## Zn2SeS (P3m1): setting the minimum direct gap by changing the strain along [0001] under uniaxial stress

For Zn2SeS (P3m1), the strain along [0001] under uniaxial stress is changed until the minimum direct gap is 2.43 eV, within 0.01 eV. All runs are done with HSE06@PBE in GPAW 26.7.0. All structures come from an earlier relaxation with PBEsol. Only the values -1, -0.5, 0, +0.5 and +1 % can be sampled in the calculations.

The starting point is 0 %. It gives 2.50 eV. Too high so far. To find the direction, a second run is made at -0.5 %, giving 2.53 eV.

The last two runs, joined by a straight line, point to about +1.17 %. At +1 %, the nearest available setting, the result is 2.43 eV. The value is within the tolerance. No further runs are needed. The search took three runs.